Strain along [001] under uniaxial stress and the mean nearest-neighbour distance of Sc2AlN3 (I4/mmm)

Calculations with PBEsol in Quantum ESPRESSO were run to find the strain along [001] under uniaxial stress that brings the mean nearest-neighbour distance of Sc2AlN3 (I4/mmm) to 2.1049 Å, within 0.0060 Å. Only the following settings are available for the runs: 0, +1.5, +3 and +4.5 %.

With the first setting, +1.5 %, the value is 2.1210 Å. Because stretching a crystal usually moves its atoms apart, a value that is too high calls for a move toward 0 %. The run there gives 2.0922 Å. Here no available setting meets the tolerance. The target of 2.1049 Å falls between the results for the adjacent settings 0 % and +1.5 %. The closest result is 2.0922 Å, from 0 %. On a straight line between the two, the target would lie at about +0.7 %.